## Lattice parameter a of HgPbSeS (R3m) as a function of pressure

At which pressure does HgPbSeS (R3m) attain a lattice parameter a of 4.16 Å, within a tolerance of 0.01 Å? Calculations with rev-vdW-DF2 in VASP 6.6.1 are used to answer this. Runs can be carried out at 0, 1, 2 and 3 GPa only.

Starting at 1 GPa, the value obtained is 4.23 Å. With the value too high, the relation that pressure usually shortens the lattice parameters determines the side on which to continue. The run at 3 GPa returns 4.15 Å. The result matches the target within the tolerance, and the workflow stops after two runs.